Our task is to find, among 10 crystals that contain selenium, a crystal whose effective electron mass is 0.09 mₑ, within 0.02 mₑ. Each candidate is calculated in turn with r2SCAN, using VASP.

Earlier calculations give the following values of minimum direct gap for the candidates.

| candidate | minimum direct gap (eV) |
|---|---|
| Zn2Cd3Se2S3 (R3m) | 1.20 |
| Al2BiSe4 (P4/nnc) | 2.69 |
| HgPb3Se4 (R-3m) | 0.72 |
| Mg3Zn3Cd2Se8 (Cmm2) | 2.06 |
| CsYHgSe3 (Cmcm) | 1.84 |
| Bi2Se3 (Pnma) | 1.27 |
| Cs3AuSe (P6_3/mmc) | 2.12 |
| LiInCd2Se4 (I-42m) | 1.64 |
| Na4SeSO8 (F222) | 4.67 |
| Cd3TeSeS (Imm2) | 0.95 |

Among crystals that contain selenium, a larger minimum direct gap has mostly gone together with a larger effective electron mass in earlier results, and this guides our choice.

We begin with Bi2Se3, for which the calculation gives 0.30 mₑ.

This is too high, so we turn to a crystal with a smaller minimum direct gap: Cd3TeSeS, whose minimum direct gap is 0.95 eV. It gives 0.10 mₑ.

That is close enough to the target of 0.09 mₑ, so this crystal is our answer.